# Determination of the biaxial strain in the (0001) plane required for a target volume per atom in InAg3 (P-3m1)

Calculations at the PET-OMat-S level with UPET were used to find the biaxial strain in the (0001) plane for which the volume per atom of InAg3 (P-3m1) equals 20.03 Å³ to within 0.05 Å³. The available settings are restricted to -2.4, -1.2, 0, +1.2 and +2.4 %.

A value of 19.44 Å³ resulted from the initial run at 0 %. The value obtained so far was too low. Since stretching a crystal usually gives it more volume, the search moved to +2.4 %, which gave 20.03 Å³. The target of 20.03 Å³ is thus met within the tolerance, and the search was concluded after two runs.